Here the aim was a density of 2.773 g/cm³, within 0.200 g/cm³, among 13 crystals of space group P3m1. Each candidate was calculated in turn at the LDA level in Quantum ESPRESSO. Already known for all candidates, the mean atomic mass is shown below.

```
candidate  mean atomic mass (u)
ZrHfTiO6                   46.0
Ta2VCN2                    75.5
GaBSbP                     58.3
Ge7C                       65.1
AlGaSbP                    62.4
Nb4As3C                    76.1
Al2CS                      24.5
GaAlN2                     31.2
Sc2InN3                    41.1
Si3SnC4                    31.4
InCuAg                     95.4
YInN2                      57.9
Zn2TeSe                    84.3
```

Among crystals of space group P3m1, a higher mean atomic mass has mostly gone with a higher density in earlier results. The search was guided by this relation.

For Si3SnC4, the first candidate, the calculated density is 4.560 g/cm³. With the value above the target, we turned to Al2CS, whose mean atomic mass is lower at 24.5 u, giving 2.714 g/cm³. Since its value matches the target of 2.773 g/cm³ within the tolerance, this crystal is the one that was looked for.